## A screen of crystals that contain ruthenium for a chosen mean nearest-neighbour distance

The task is to find, among 10 crystals that contain ruthenium, a crystal with a mean nearest-neighbour distance of 2.133 Å within 0.020 Å. We calculate one candidate after another with PET-OMat-S, using UPET.

Before the search, we collect the known mean atomic mass of every candidate in a table.

<table>
<tr><th>candidate</th><th>mean atomic mass (u)</th></tr>
<tr><td>NiIrRu (P3m1)</td><td>117.33</td></tr>
<tr><td>Ti2RuSeS2 (C2)</td><td>56.65</td></tr>
<tr><td>ZnRu2Sn (P4/mmm)</td><td>96.56</td></tr>
<tr><td>Co2RhRu (P4/mmm)</td><td>80.46</td></tr>
<tr><td>TaRu2W (Pmmm)</td><td>141.73</td></tr>
<tr><td>TiNbAl3IrRu4 (Amm2)</td><td>81.82</td></tr>
<tr><td>CoRhRu (Imm2)</td><td>87.64</td></tr>
<tr><td>SrRuNO2 (P4/mmm)</td><td>46.94</td></tr>
<tr><td>RuMo2N3 (P-6m2)</td><td>55.83</td></tr>
<tr><td>Co2PdRu (P4/mmm)</td><td>81.34</td></tr>
</table>

Earlier results for crystals that contain ruthenium show that those with a higher mean atomic mass mostly have a larger mean nearest-neighbour distance. I use this to guide the choice. We begin the search with Co2PdRu. Its mean nearest-neighbour distance comes out as 2.545 Å. To bring the result down, we look for a crystal with a lower mean atomic mass. SrRuNO2, at 46.94 u, gives 2.117 Å. The search stops here, after two runs, because this crystal meets the target closely enough.